Screening films that contain selenium by maximum atomic spin moment

The task is to find, among 16 films that contain selenium, a crystal whose maximum atomic spin moment is 2.31 μB within 0.20 μB. The calculations use PBE in VASP. They are done one candidate at a time.

The following table lists the mean nearest-neighbour distance of the candidates. All values come from earlier calculations.

| candidate | crystal structure | film | mean nearest-neighbour distance (Å) |
|---|---|---|---|
| KGdSeO(11-20) | R3m | 5.8 Å | 2.475 |
| FeCo2Se4(001) | C2/m | 5.4 Å | 2.258 |
| MnCdSe2(11-20) | R3m | 4.3 Å | 2.509 |
| LaMn2Se3(001) | – | 9 Å, Mn at the surface | 2.794 |
| Co3Te4Se2(010) | – | 9 Å, Se at the surface | 2.474 |
| KFeSe2(001) | C2/c | 7.8 Å | 2.539 |
| FeSe(10-10) | NiAs type | 6.6 Å | 2.407 |
| ErTlTeSe(11-20) | R3m | 4.3 Å | 2.885 |
| Ti3SeS2(10-10) | – | 8 Å, Se at the surface | 2.427 |
| MnFeSe2(11-20) | P-3m1 | 7.6 Å | 2.472 |
| Ti5Se2S3(11-20) | – | 8 Å, Se at the surface | 2.463 |
| LaGd2Se3(001) | – | 9 Å, Gd at the surface | 2.922 |
| MnNiTeSe(11-20) | P3m1 | 5.8 Å | 2.437 |
| MnCuSe2(11-20) | R-3m | 7.4 Å | 2.385 |
| CoSe2(001) | Pa-3 | 8.8 Å | 2.379 |
| Ti3SeO5(110) | – | 10 Å, Se at the surface | 1.998 |

We know something from earlier results. In films that contain selenium, the maximum atomic spin moment is mostly larger when the mean nearest-neighbour distance is larger. The search uses this.

First candidate: Ti3SeO5(110), with a maximum atomic spin moment of 0.34 μB. The last result is too low. So the next candidate has a larger mean nearest-neighbour distance: CoSe2(001), at 2.379 Å. It gives 0.71 μB. Below the target, so we move to a larger mean nearest-neighbour distance. KFeSe2(001) (2.539 Å) yields 2.17 μB. This is the crystal we were looking for. Its result matches the target, 2.31 μB.